Calculations with PET-OMat-S in UPET 0.3.1 were run one candidate at a time to find which of 11 zinc-doped crystals that contain platinum gives a change in volume per atom of -0.8 % within 0.1 %. Earlier calculations had given the following values of distance to the site's neighbours for the candidates.

<table>
<tr><th>candidate</th><th>crystal structure</th><th>defect</th><th>mean distance to neighbours (Å)</th></tr>
<tr><td>Au3Pt</td><td>Cu3Au type</td><td>Zn-doped, cell of 32 atoms</td><td>2.883</td></tr>
<tr><td>Pt</td><td>fcc</td><td>Zn-doped, cell of 27 atoms</td><td>2.771</td></tr>
<tr><td>Pt3IrSi4</td><td>Pm</td><td>Zn-doped, cell of 32 atoms</td><td>2.648</td></tr>
<tr><td>MnPtSn</td><td>half-Heusler</td><td>Zn-doped, cell of 24 atoms</td><td>2.704</td></tr>
<tr><td>Mg2TaPt3</td><td>P4/mmm</td><td>Zn-doped, cell of 24 atoms</td><td>2.808</td></tr>
<tr><td>Pt2Si</td><td>I4/mmm</td><td>Zn-doped, cell of 24 atoms</td><td>2.712</td></tr>
<tr><td>NbPt2Si3</td><td>Pmc2_1</td><td>Zn-doped, cell of 24 atoms</td><td>2.694</td></tr>
<tr><td>Pt2MoSi3</td><td>Pmc2_1</td><td>Zn-doped, cell of 24 atoms</td><td>2.652</td></tr>
<tr><td>Pt2SiGe</td><td>Pmc2_1</td><td>Zn-doped, cell of 32 atoms</td><td>2.741</td></tr>
<tr><td>InPt5P</td><td>P4/mmm</td><td>Zn-doped, cell of 28 atoms</td><td>2.832</td></tr>
<tr><td>PtSi</td><td>Pnma</td><td>Zn-doped, cell of 32 atoms</td><td>2.685</td></tr>
</table>

Earlier results for zinc-doped crystals that contain platinum showed that those with a larger distance to the site's neighbours mostly had a smaller change in volume per atom. This trend was used to choose the next candidate.

A first calculation for Zn-doped InPt5P returned -1.2 %. Too low. The next candidate, Zn-doped Mg2TaPt3, had a smaller distance to the site's neighbours (2.808 Å) and gave -0.8 %. This crystal matched the requirement, and the search ended after two runs.